The question addressed here is at which pressure the volume per atom of GeSb2Te4 (I-4m2) comes to 29.91 Å³, allowing a deviation of 0.06 Å³. Calculations with LDA, run in CP2K 2026.2, are used to answer it. Calculations in this data set can be run only at 0, 0.5, 1 and 2 GPa, and no intermediate settings are available.

A first calculation at 0 GPa returns 30.54 Å³. The value so far was too high, and since pressure lowers the volume per atom, the search moved to 1 GPa, which gave 29.94 Å³. With this the search was complete, since the result is within the tolerance.